We search 10 crystals of four elements for a volume per atom of 16.73 Å³, allowing 0.50 Å³. The volume per atom of each candidate is computed separately with PBE in VASP.

The table below lists the mean atomic mass of each candidate, which is already known:

\begin{tabular}{lrr}
\hline
candidate & structure & mean atomic mass (u) \\
\hline
MnZn5Te4Se2 & Cm & 87.5 \\
Zn2GePbO6 & R3 & 50.7 \\
CaCu3Os4O12 & Im-3 & 59.2 \\
BaCaTi2O6 & Pmm2 & 36.9 \\
Al2Ga2SbAs3 & Cm & 67.5 \\
LaCuMo2O6 & P4/mmm & 49.0 \\
YAlIn2N4 & I4/mmm & 50.2 \\
NdAl2GaNi2 & Cmcm & 64.2 \\
Y2Zn8InAg & Pmmm & 77.0 \\
Y4Fe16B3C & P-6m2 & 53.9 \\
\hline
\end{tabular}

In earlier results for crystals of four elements, the mean atomic mass and the volume per atom mostly rose together, with a higher mean atomic mass matching a larger volume per atom. This informs which candidate comes next.

The calculation for YAlIn2N4, the first candidate, yields a volume per atom of 12.52 Å³. Since the value is below the target, we turn to CaCu3Os4O12, with a higher mean atomic mass of 59.2 u. It returns 10.71 Å³. Against the rule of thumb, CaCu3Os4O12 took the value further from the target. The mean atomic mass alone does not decide the outcome, and we go on. Since the value is below the target, we turn to Al2Ga2SbAs3, with a higher mean atomic mass of 67.5 u. It returns 25.14 Å³. A linear estimate from the last two results gives a mean atomic mass of about 62.7 u. The closest remaining candidate is NdAl2GaNi2, at 64.2 u, which yields 16.72 Å³. With this, the crystal that was looked for is found.